**Identifying a crystal with a specified band gap among films that contain indium**

A search was undertaken among 12 films that contain indium for a band gap of 2.45 eV, within 0.07 eV. Candidates are treated individually, with LDA in SIESTA. The table below records the mean nearest-neighbour distance of the candidates, taken from earlier calculations.

<table>
<tr><th>candidate</th><th>crystal structure</th><th>film</th><th>mean nearest-neighbour distance (Å)</th></tr>
<tr><td>InAg3(111)</td><td>Cu3Au type</td><td>7.2 Å</td><td>2.8839</td></tr>
<tr><td>GaInSb2(11-20)</td><td>P3m1</td><td>8.9 Å</td><td>2.6703</td></tr>
<tr><td>In2O3(0001)</td><td>R-3c</td><td>7.3 Å</td><td>2.0625</td></tr>
<tr><td>InN(110)</td><td>zinc blende</td><td>10.6 Å</td><td>2.1145</td></tr>
<tr><td>Al2Ga2In2Sb3As3(100)</td><td>–</td><td>8 Å, Sb at the surface</td><td>2.5115</td></tr>
<tr><td>In3Ag3Au2(0001)</td><td>–</td><td>10 Å, In at the surface</td><td>2.8803</td></tr>
<tr><td>In2CO(11-20)</td><td>P-6m2</td><td>3.9 Å</td><td>2.1416</td></tr>
<tr><td>In2SbN(110)</td><td>–</td><td>9 Å, N at the surface</td><td>2.3822</td></tr>
<tr><td>NbInO4(001)</td><td>P2/c</td><td>10.3 Å</td><td>1.9291</td></tr>
<tr><td>Sc5InN6(100)</td><td>C2/m</td><td>6.8 Å</td><td>2.1915</td></tr>
<tr><td>Al2Ga2In2As3P3(100)</td><td>–</td><td>8 Å, P at the surface</td><td>2.4128</td></tr>
<tr><td>Li2InPt3(11-20)</td><td>–</td><td>8 Å, In at the surface</td><td>2.6272</td></tr>
</table>

Earlier results for films that contain indium show that those with a larger mean nearest-neighbour distance mostly have a smaller band gap, and this guides the choice of candidates.

The search started from Li2InPt3(11-20), for which the calculated band gap is 0.00 eV. The last result is too low, so a crystal with a smaller mean nearest-neighbour distance was taken next: NbInO4(001), with a mean nearest-neighbour distance of 1.9291 Å. It gave 2.49 eV. The search ends with NbInO4(001), whose value of 2.49 eV satisfies the target of 2.45 eV. In total, two runs were required.